Calculations with PET-OMAD-S, performed in UPET, are used to find the pressure at which Sr2H2BrCl (P4mm) has a density of 4.1 g/cm³, allowing a deviation of 0.1 g/cm³. Calculations are available only at the settings 0, 4, 8, 12 and 16 GPa.

At 16 GPa, the first calculation yields 5.2 g/cm³.

The value so far is too high. Since pressure raises the density, the next run used 8 GPa, which gave 4.7 g/cm³.

The last two results, joined by a straight line, point to about -1.6 GPa. Since the nearest available setting is 0 GPa, the next run is made there. It gives 4.1 g/cm³.

The result falls within the tolerance, which ends the search after three runs.